### Searching among crystals that contain antimony for a wanted effective hole mass

Here we search 12 crystals that contain antimony for one with an effective hole mass of 1.27 mₑ, with a tolerance of 0.04 mₑ. Each step is a rev-vdW-DF2 calculation in Quantum ESPRESSO for a single candidate.

The following table collects the band gap of each candidate from earlier calculations.

```
candidate,band gap (eV)
Si2Sb2Te3S3 (P1),0.647
TaPb2SbO6 (Pmm2),0.611
LiSbO2 (P4mm),1.398
BSbN2 (P-3m1),1.544
BiSbTe2S (Cm),0.552
BSbN2 (Amm2),0.999
NbSn2SbO6 (Amm2),1.253
SiSbTe3 (R-3),0.371
AlB3SbN3 (Imm2),0.735
Bi3Sb3Te3Se4S2 (P1),0.485
B5SbN6 (Cm),2.778
YGe2SbTe5 (P3m1),0.485
```

Earlier results for crystals that contain antimony show that those with a larger band gap mostly have a larger effective hole mass. We can use this to guide our choice.

Our first calculation is for Bi3Sb3Te3Se4S2, with a result of 0.24 mₑ.

To bring the value up toward the target, we try BSbN2 (P-3m1), with a larger band gap of 1.544 eV. The result is 0.58 mₑ.

Since the value falls short, we look for a larger band gap. B5SbN6 has 2.778 eV, and its result is 1.26 mₑ.

We are now close enough to the target of 1.27 mₑ, and this crystal is the one we wanted.